### Searching among crystals of space group P4/mmm that contain oxygen for a given elastic constant C13

Candidates from a set of 11 crystals of space group P4/mmm that contain oxygen are calculated in turn, with SevenNet-0 in SevenNet, until one has an elastic constant C13 within 4 GPa of 106 GPa.

Earlier calculations provide the following volume per atom for the candidates.

\begin{tabular}{lr}
\hline
candidate & volume per atom (Å³) \\
\hline
BaSnSO2 & 18.40 \\
SrHf2PbO6 & 14.27 \\
BaAl2SnO6 & 11.23 \\
SnPbSO2 & 17.39 \\
TaNbPb2O6 & 13.77 \\
BaLaCu2O6 & 12.17 \\
BaTiAl2O6 & 10.67 \\
Cs2CaV4O12 & 18.59 \\
LaTiAl2O6 & 10.24 \\
BaHfAl2O6 & 10.77 \\
BaZrAl2O6 & 10.89 \\
\hline
\end{tabular}

In earlier results for crystals of space group P4/mmm that contain oxygen, the volume per atom and the elastic constant C13 mostly move in opposite directions: a larger volume per atom comes with a lower elastic constant C13. The search uses this. For the first candidate, TaNbPb2O6, the calculated elastic constant C13 is 94 GPa. Since the value is too low, the search moves to a smaller volume per atom. BaAl2SnO6, with 11.23 Å³, gives 129 GPa. The last two results, taken on a straight line, point to a volume per atom near 12.90 Å³. The next candidate is therefore BaLaCu2O6, at 12.17 Å³, which gives 104 GPa. This crystal fulfils the condition. The search ends after three runs.